## Finding a target Debye temperature among crystals of three elements

Question: which of 8 crystals of three elements has a Debye temperature of 460.0 K, within 10.0 K? Method: PBEsol in VASP 6.6.1, one candidate per run.

The volumes per atom of the candidates come from earlier calculations. They are as follows.

| candidate | structure | volume per atom (Å³) |
|---|---|---|
| Na2MnF6 | Fm-3m | 12.411 |
| TiNbSi | P-62m | 15.500 |
| Zn3CuS4 | P-43m | 18.632 |
| CoSbS | P2_13 | 15.879 |
| Sc5AlN6 | Cm | 12.655 |
| Mg2HgS3 | P3m1 | 23.497 |
| GeSiC2 | P-4m2 | 11.092 |
| CaSb2O6 | P-31m | 13.429 |

Earlier results for crystals of three elements show that a larger volume per atom mostly goes with a lower Debye temperature. This guides the choice of candidates.

1. Starting with Zn3CuS4 gives 303.6 K.
2. The result is below the target. The next candidate should have a smaller volume per atom. TiNbSi, at 15.500 Å³, gives 525.6 K.
3. A linear estimate from the last two results gives a volume per atom of about 16.425 Å³. The closest remaining candidate is CoSbS, at 15.879 Å³. The result is 463.9 K.

That is close enough to 460.0 K. This crystal is the one looked for.